This entry records a search over pressure for HfTiMo2Si4 (Pmm2). The target is a lattice parameter a of 3.261 Å, within 0.002 Å, and each run is a PET-OMat-S calculation in UPET 0.3.1. The available runs cover 0, 1.5, 3, 4.5 and 6 GPa and nothing in between.

I start at 6 GPa and get 3.213 Å. With the value too low, I used what is known from physics: pressure usually shortens the lattice parameters. That pointed me to 4.5 GPa, and the run gave 3.225 Å.

Drawing a straight line through the last two results puts the target at about 0.0 GPa. At 0 GPa, the nearest setting I can use, the result is 3.260 Å. This lies close enough to the target of 3.261 Å, and I stopped after three runs.